Candidates among crystals that contain antimony for a set effective hole mass

Among 12 crystals that contain antimony, we look for one with an effective hole mass of 0.921 mₑ ± 0.030 mₑ. Candidates are calculated one by one with PBEsol in VASP 6.6.1.

Earlier calculations give the minimum direct gap of each candidate:

| candidate | minimum direct gap (eV) |
|---|---|
| InSbSe3 (Cc) | 1.03 |
| Al3Ga4Sb7 (R3m) | 0.33 |
| K3SbO4 (I-43m) | 2.79 |
| Al5GaSb4P2 (Cm) | 0.43 |
| ScSbSe3 (R3m) | 0.75 |
| LiSbO2 (C2/c) | 2.02 |
| Al3SbAs2 (I-4m2) | 1.10 |
| Al6SbAs5 (Cm) | 0.97 |
| Al4SbAsP2 (P-42m) | 0.45 |
| Ba2InSbS5 (Cmc2_1) | 1.69 |
| LiSbS2 (R-3m) | 0.89 |
| Al5SbAs4 (R3m) | 0.71 |

In earlier results on crystals that contain antimony, the effective hole mass was mostly larger for those with a larger minimum direct gap. This trend guides the choice.

The search starts with Al6SbAs5, which yields 0.274 mₑ.

The value is too low. Moving to a larger minimum direct gap, we take Ba2InSbS5, whose minimum direct gap is 1.69 eV, and obtain 0.710 mₑ.

A straight line through the last two results puts the target at a minimum direct gap of about 2.04 eV. Of the remaining candidates, LiSbO2 comes nearest (2.02 eV) and gives 0.937 mₑ.

This is the crystal the search was looking for. It took three runs.